To establish the strain along [0001] under uniaxial stress that gives Mg2ZnO3 (P-3m1) a volume per atom of 9.40 Å³ (tolerance 0.01 Å³), a series of r2SCAN+D4 calculations was performed with the unnamed plane-wave code. Runs are available at -1.6, -0.8, 0, +0.8 and +1.6 % and at no other settings.

The search started at 0 %, where the value obtained was 9.36 Å³. The next setting, +0.8 %, was selected on physical grounds: the value so far was too low, and stretching a crystal usually gives it more volume. This run gave 9.41 Å³. The result is within the tolerance, and no further runs were needed. In total the search took two runs.